For GaAs (zinc blende), we seek the strain along [110] under uniaxial stress at which the volume per atom equals 23.969 Å³ within 0.030 Å³, using GFN1-xTB calculations in tblite. For reference, the available settings are -2.4, -1.2, 0, +1.2 and +2.4 %, and no others.

The search starts at 0 %, with a result of 24.088 Å³. It is known that stretching a crystal usually gives it more volume. With the current value too high, the next setting to try is −2.4 %, which yields 23.797 Å³. A linear estimate based on the two most recent runs points to about −1.0 %. Running at the nearest setting, −1.2 %, gives 23.949 Å³. This lies within the tolerance, so the search ends after three runs.